This search looks among 16 crystals that contain oxygen for one with a minimum direct gap of 3.28 eV, within 0.09 eV. Candidates are calculated one by one with HSEsol in VASP 6.6.1. Before these calculations, the structures had been relaxed with PBE. For each candidate, the known mean atomic mass is shown in the table.

```
candidate,structure,mean atomic mass (u)
Li2TiWO6,R3,34.2
HfTi3O8,P3m1,37.5
ZrSi3O8,C2/m,25.3
ZrHf2TiO8,I-42m,52.0
ScIn3O6,R3,48.5
Ba2TiPbO6,Fm-3m,62.6
TiSiO4,Pmma,23.3
ZrTiO4,P2/c,33.8
ZrTiO4,Pmn2_1,33.8
CdPdO2,Pmna,62.7
CaTi2PbO6,Pmm2,43.9
Au2AsPO8,C2,52.3
YPb2BiO6,Fm-3m,80.8
ZrTiGe2O8,P-42m,34.4
Ba2HfTiO6,Amm2,59.7
BaTiO3,cubic perovskite,46.6
```

We choose candidates using a trend in earlier results for crystals that contain oxygen. In these, the minimum direct gap is mostly smaller when the mean atomic mass is higher.

1. First, ZrHf2TiO8 is calculated. The result is 5.08 eV.
2. Too high. A crystal with a higher mean atomic mass is next. YPb2BiO6 has 80.8 u and gives 3.31 eV.

The result is close enough to the target of 3.28 eV. This crystal is the answer, found after two runs.